We want the biaxial strain in the (001) plane at which SnO2 (rutile) has a lattice thermal conductivity at 300 K of 35.0 W/(m K), give or take 0.8 W/(m K). To find it we run PET-OMAD-S calculations with UPET 0.3.1. Now, runs can be done at -4.5, -3, -1.5 and 0 %, but not at any other setting.

The first run is at -4.5 %, and it comes out at 21.3 W/(m K).

An extreme setting was tried first, and its value is too low. The search therefore moves to the remaining side, starting with -1.5 %, which yields 34.7 W/(m K).

So we have hit the target of 35.0 W/(m K) within the tolerance, and it took two runs in total.